### Biaxial strain in the (001) plane and the mean nearest-neighbour distance of Ca2Ti2MnO8 (C2/m)

For Ca2Ti2MnO8 (C2/m), the question is which biaxial strain in the (001) plane gives a mean nearest-neighbour distance of 1.9565 Å within 0.0005 Å. Each run is a PBEsol calculation in the unnamed plane-wave code. Calculations are available only at -1, 0, +1 and +2 %.

At -1 %, the starting point, the result is 1.9497 Å. The value so far is too low. Since stretching a crystal usually moves its atoms apart, the next run uses +1 %, which gives 1.9566 Å. This value is close enough to 1.9565 Å, so no further runs are needed. Total: two runs.